Among 8 crystals of space group P-3m1 that contain carbon, which one reaches an elastic constant C33 of 571.73 GPa, within 4.00 GPa? We calculate the elastic constant C33 with HSE06 in the unnamed plane-wave code, candidate by candidate.

For each candidate, earlier calculations provide the mean nearest-neighbour distance. These values are collected below.

```
candidate  mean nearest-neighbour distance (Å)
ZrNbC2                                   2.272
Zr2VC3                                   2.228
TiAlWC                                   2.264
Ti2VC3                                   2.108
Nb2VC3                                   2.158
Ta2VC3                                   2.158
ZrTiC2                                   2.246
ZrTaC2                                   2.267
```

We know something from earlier results. In crystals of space group P-3m1 that contain carbon, the elastic constant C33 is mostly lower when the mean nearest-neighbour distance is larger. The search uses this.

We start with Ti2VC3. The result is 598.50 GPa.

The result is too high. Nb2VC3 has a larger mean nearest-neighbour distance, namely 2.158 Å. It comes out at 571.98 GPa.

That crystal meets the target of 571.73 GPa. The search ends after two runs.